This search looks among 10 crystals that contain oxygen for one with a bulk modulus of 37.45 GPa, within 6.00 GPa. Candidates are calculated one by one with SevenNet-0+D3(BJ) in SevenNet 0.13.0.

Earlier calculations report the formation energy for all candidates. The values are collected in the following table.

| candidate | structure | formation energy (eV/atom) |
|---|---|---|
| TiO2 | I4_1/amd | -3.1028 |
| Li2AlGaO4 | C222_1 | -2.4643 |
| Sc4Zr2TiO12 | R-3 | -3.4351 |
| LuGa2InO6 | P-3m1 | -2.3647 |
| GePbO4 | Pmn2_1 | -1.2570 |
| Bi3As5O12 | P1 | -1.2606 |
| MgZnSiO4 | Cm | -2.3266 |
| CaHfTiPbO6 | Pm | -2.9186 |
| La2ZrPbO6 | P2_1/c | -2.9400 |
| AlInO3 | Cm | -2.2487 |

We choose candidates using a trend in earlier results for crystals that contain oxygen. In these, the bulk modulus is mostly lower when the formation energy is higher.

The first candidate is CaHfTiPbO6. Its bulk modulus comes out at 112.56 GPa. This is too high, so the next candidate has a higher formation energy: AlInO3, with -2.2487 eV/atom. It gives 103.05 GPa. Since the value is too high, we move to a higher formation energy. The candidate is Bi3As5O12 (-1.2606 eV/atom), which gives 20.98 GPa. The search is complete, and it found nothing. Following the search rule, the wanted crystal should have a formation energy from -2.2487 eV/atom to -1.2606 eV/atom. Not one of the untried candidates lies in this span. Over three runs, the closest value was 20.98 GPa, for Bi3As5O12.